Search among crystals of three elements for a given transverse speed of sound

Which of 13 crystals of three elements has a transverse speed of sound of 2.84 km/s, within 0.08 km/s? This was determined by calculating the transverse speed of sound of one candidate at a time in MACE 0.3.16 with MACE-MPA-0. Earlier calculations provide mean nearest-neighbour distance for all candidates, as summarised below.

```
candidate         mean nearest-neighbour distance (Å)
SrMgTe2 (P4/mmm)                               3.2079
TaCo2Cu (P3m1)                                 2.5149
TiTaCo2 (P4/mmm)                               2.6206
Ba2Cu3O5 (Cmmm)                                2.1034
MgBe3O4 (Amm2)                                 1.6689
ZrMoN2 (P-3m1)                                 2.2443
MnFeCo2 (Imm2)                                 2.4518
Ni3PbC (Pm-3m)                                 2.1362
HfNiGe (P4/nmm)                                2.5675
Fe3NiPt (P2/c)                                 2.5187
ScNbP2 (Pmc2_1)                                2.5577
Al2CuAg (P4/mmm)                               2.6575
Nb3CN2 (P-6m2)                                 2.2428
```

Among crystals of three elements, transverse speed of sound mostly falls as mean nearest-neighbour distance rises according to earlier results. This trend was used to pick the next candidate.

A first calculation for Ni3PbC yields 1.97 km/s. To bring the result up, MgBe3O4 was tried, having a smaller mean nearest-neighbour distance of 1.6689 Å. It gives 4.93 km/s. The linear estimate based on the last two points gives a mean nearest-neighbour distance of about 1.9989 Å. Among the candidates not yet calculated, Ba2Cu3O5 is closest at 2.1034 Å. It gives 2.81 km/s. This is therefore the crystal that was being looked for, with the target of 2.84 km/s met within tolerance.